**A target minimum direct gap among crystals that contain tellurium**

This part of the data set looks for a crystal among 13 crystals that contain tellurium whose minimum direct gap is 0.23 eV, to within 0.03 eV. Candidates are calculated one after the other with rVV10 in the unnamed code. For each candidate, the mean nearest-neighbour distance is already available from earlier calculations and is collected in the table that follows.

```
candidate    structure  mean nearest-neighbour distance (Å)
PTeI              P3m1                                2.847
Ge7SnTe8            Cm                                2.887
Sb2TeSe2           R3m                                2.967
As2TeH4C        P2_1/c                                1.623
MoTe2         P6_3/mmc                                2.765
GeBi2Te2Se2        R3m                                2.981
Pb4TeSeSO           Pm                                2.681
PdPtTe4O10         P-1                                1.958
MoTeSe            Pnma                                2.633
GeSnTeSe           R3m                                2.892
ZnPbTeSe           R3m                                2.739
TeH3C4          P2_1/c                                1.252
Sc4Te5Se            Cm                                2.824
```

Among crystals that contain tellurium, earlier results indicate that a larger mean nearest-neighbour distance mostly goes with a smaller minimum direct gap, so the search was steered by the mean nearest-neighbour distance of each candidate.

Calculating ZnPbTeSe first yields a minimum direct gap of 1.10 eV. Since the value lies above the target, the search moves to a larger mean nearest-neighbour distance and takes GeBi2Te2Se2 (2.981 Å), which yields 0.24 eV. This crystal is the one that was looked for, and the search stopped here.